## Search among crystals that contain tellurium for a given band gap

Which of 9 crystals that contain tellurium had a band gap of 4.0 eV, to within 0.1 eV, was determined by calculating one candidate at a time with HSE03 in VASP. The geometries used here came from an earlier relaxation with PBEsol. The candidates and their known values of mean atomic mass were as follows.

```
candidate,mean atomic mass (u)
Ge2SnTe2Se (Cm),99.7
CrTe (NiAs type),89.8
GeSnTe2 (P2/m),111.6
Mg3HgTe4 (P-43m),98.0
Zn3Cd2Te5 (R3m),105.9
Cd4Te2SeS (Pmm2),102.0
K3NaTe2O8 (P-3m1),37.4
KInTe2 (I4/mcm),102.3
Mg4Te2SeS (Pmm2),57.9
```

In earlier results for crystals that contain tellurium, those with a higher mean atomic mass had mostly shown a smaller band gap. The candidates were selected on this basis.

The first candidate, Zn3Cd2Te5, gave a band gap of 1.5 eV.

The value lay below the target. Mg4Te2SeS, with a lower mean atomic mass of 57.9 u, was calculated next and gave 2.5 eV.

The result fell short of the target, and K3NaTe2O8, whose mean atomic mass was 37.4 u, was chosen for its lower mean atomic mass. It gave 4.0 eV.

The result matched the target of 4.0 eV within the tolerance, so this crystal was the one sought.